# Finding the biaxial strain in the (001) plane that gives Al2GaInN4 (P-42m) a chosen mean nearest-neighbour distance

Calculations with PBEsol in VASP determine the biaxial strain in the (001) plane that brings the mean nearest-neighbour distance of Al2GaInN4 (P-42m) to 1.9414 Å within 0.0004 Å. Runs are possible only at -0.5, 0, +0.5 and +1 %.

At 0 %: 1.9446 Å.

The value so far is too high. Since stretching a crystal usually moves its atoms apart, the next setting is -0.5 %, which gives 1.9417 Å. That matches 1.9414 Å within tolerance, and the search stops here, after two runs.